## Which share of Sr replaced by Ba gives SrZrO3 (Pnma) the lattice parameter c we want

Goal: find the share of Sr replaced by Ba at which the lattice parameter c of SrZrO3 (Pnma) is 5.8662 Å, give or take 0.0100 Å. The calculations are done with SevenNet-l3i5 in SevenNet. Only a fixed set of settings is available for runs, namely 0, 25, 50, 75 and 100 %.

We start at 100 % and get 6.0204 Å. The first run already used the setting at one end of the range, and the result came out too high. That leaves only the settings on one side, so the next run uses 75 %, which gives 5.9919 Å. The step helped but did not get us there, so we push on to 50 %, which gives 5.9505 Å. We are closer but not yet there, so the next run goes further, to 25 %. It gives 5.8999 Å. A linear estimate from the last two runs gives about 8 %. The nearest setting we can use is 0 %, and it gives 5.8464 Å. This search finishes without a setting inside the tolerance. The closest result is 5.8464 Å, from 0 %. The target of 5.8662 Å falls between the results of the neighbouring settings 0 % and 25 %, and a straight-line estimate places it near 9 %.